# Finding the strain along [100] under uniaxial stress that gives Eu2TeS (P4/mmm) a chosen density

This page records a search for the strain along [100] under uniaxial stress at which the density of Eu2TeS (P4/mmm) comes to 6.76 g/cm³, with a tolerance of 0.01 g/cm³. All runs use PBEsol in VASP 6.6.1. The set of possible runs is fixed: 0, +1, +2 and +3 %.

The search begins with a run at 0 %, giving 6.82 g/cm³.

So far the result is too high, and we know that stretching a crystal usually lowers its density. That points to +2 % as the next setting. It gives 6.76 g/cm³.

That is close enough to the target of 6.76 g/cm³, and the search stops after two runs.